## Mean nearest-neighbour distance across crystals that contain tin: locating a wanted value

Our target is a mean nearest-neighbour distance of 2.6402 Å, with a tolerance of 0.0300 Å, somewhere among 10 crystals that contain tin. We calculate the candidates one by one with rev-vdW-DF2 in VASP.

To guide the choice, here is the mean atomic mass of every candidate, known before the search.

<table>
<tr><th>candidate</th><th>mean atomic mass (u)</th></tr>
<tr><td>SnPS3 (C2/m)</td><td>49.2</td></tr>
<tr><td>GeSn6C7 (R3m)</td><td>62.1</td></tr>
<tr><td>SnTe2 (R-3m)</td><td>124.6</td></tr>
<tr><td>GeSn2C (P-6m2)</td><td>80.5</td></tr>
<tr><td>ZnSnO2 (Aem2)</td><td>54.0</td></tr>
<tr><td>GeSnS4 (P-3m1)</td><td>53.3</td></tr>
<tr><td>SnSe2 (Fd-3m)</td><td>92.2</td></tr>
<tr><td>Sn6O (P-31m)</td><td>104.0</td></tr>
<tr><td>BeSnS2 (P4mm)</td><td>48.0</td></tr>
<tr><td>ZrHfSn2S8 (Pm)</td><td>63.6</td></tr>
</table>

To choose the next candidate, the workflow relies on earlier results for crystals that contain tin: in these, a higher mean atomic mass mostly comes with a larger mean nearest-neighbour distance.

Our first calculation, for SnPS3, gives a mean nearest-neighbour distance of 2.2024 Å. Too low, so we choose a higher mean atomic mass. The next candidate is SnSe2 (92.2 u), which gives 2.7384 Å. Fitting a straight line to the last two results places the target at a mean atomic mass of about 84.3 u. GeSn2C, at 80.5 u, is the closest of those left, and its result is 2.5007 Å. After three runs, the workflow stops without finding a suitable crystal. The earlier results and the search rule point to a mean atomic mass between 80.5 u and 92.2 u. No candidate left to try lies in that interval, and the nearest value we obtained was 2.7384 Å, for SnSe2.